The task was to find the pressure that brought the volume per atom of KScHf2O6 (Amm2) to 13.3 Å³, within 0.1 Å³. Calculations were done with PET-MAD-S 1.6 in UPET. Only the settings 0, 5, 10 and 15 GPa were accessible to the calculations.

Starting at 15 GPa, we obtained 12.6 Å³.

The value was too low. Since pressure lowers the volume per atom, the next run used 5 GPa, which gave 13.3 Å³. This was within the tolerance, and the search ended after two runs.